This search covers 15 crystals that contain boron. The goal is a band gap of 0.501 eV, within 0.100 eV. Candidates are calculated one at a time with r2SCAN+D3(BJ) in GPAW. We start from known values. The table shows the formation energy of each candidate, taken from earlier calculations.

```
candidate,formation energy (eV/atom)
InB4As2N3 (Cm),-0.18
GaB3P4 (P-43m),-0.26
B4AsN3 (P-6m2),0.18
Al3B5N8 (Amm2),-0.99
Ga3BP4 (P-43m),-0.36
B4SbN3 (P-6m2),1.16
B7SbN8 (P-6m2),0.26
AlB7P8 (Fmm2),0.07
Al3B5P8 (P3m1),0.02
Na3BSe3 (C2/c),-0.98
GaBP2 (P-4m2),-0.26
B7SbP8 (Pmm2),0.26
RbBe2BO3F2 (R32),-3.02
Al3B5Sb8 (P3m1),0.41
Al3BAs4 (P-43m),-0.34
```

Among crystals that contain boron, a higher formation energy mostly goes with a smaller band gap. This is known from earlier results. It guides the choice of candidates.

The first candidate is B7SbN8. Its band gap comes out as 0.000 eV. The last result is too low. We therefore try Al3B5P8, whose formation energy of 0.02 eV/atom is lower. This gives 0.000 eV. Too low. We move to a lower formation energy and choose GaB3P4 (−0.26 eV/atom). The result is 0.564 eV. The tolerance is met. We have found the crystal we were looking for.